Among 12 crystals of four elements, we seek one with a formation energy of -3.0071 eV/atom ± 0.1000 eV/atom, computing candidates in turn with LDA using SIESTA. Each candidate's mean nearest-neighbour distance, taken from earlier calculations, is listed in the table.

\begin{tabular}{lr}
\hline
candidate & mean nearest-neighbour distance (Å) \\
\hline
AlGa3SbP3 (P3m1) & 2.3877 \\
ScInSi2O7 (C2) & 1.7102 \\
W4TeSe4S3 (Cm) & 2.4672 \\
YSc2GaN4 (P4/mmm) & 2.1173 \\
Na3Ga2In3N6 (P-6) & 2.0199 \\
Ti4Pb2O9F2 (C2/m) & 1.9725 \\
Hf2TiWC4 (C2/m) & 2.1863 \\
BaPd2SeC (P4mm) & 2.4513 \\
Y3Sc2Al3N8 (Cm) & 2.0096 \\
ZnGaInSe4 (I-4) & 2.4531 \\
ReW2MoTe8 (Pm) & 2.7247 \\
AlInSbP (P3m1) & 2.5133 \\
\hline
\end{tabular}

The choice is guided by earlier results for crystals of four elements: those with a larger mean nearest-neighbour distance mostly have a higher formation energy.

1. AlGa3SbP3 is tried first, with a formation energy of -0.2680 eV/atom.
2. The value is too high. ScInSi2O7, with a smaller mean nearest-neighbour distance (1.7102 Å), gives -3.0553 eV/atom.

The search stops here: this is the crystal sought.